# Determination of the pressure at which BiSbO4 (P-4m2) attains a specified lattice parameter a

A value of the pressure is sought for which BiSbO4 (P-4m2) has a lattice parameter a of 3.573 Å, within 0.004 Å. The lattice parameter a is calculated with PBEsol using the unnamed code. Runs are limited to the following settings: 0, 5, 10 and 15 GPa.

At 0 GPa, a value of 3.650 Å is obtained. The current value being too high, the next setting is taken on the side indicated by the fact that pressure usually shortens the lattice parameters. At 10 GPa, 3.595 Å is found. A straight line through the last two runs reaches the target at about 14.0 GPa. The nearest available setting, 15 GPa, gives 3.571 Å. With 3.571 Å at 15 GPa, the result lies within the tolerance, and the search ends after three runs.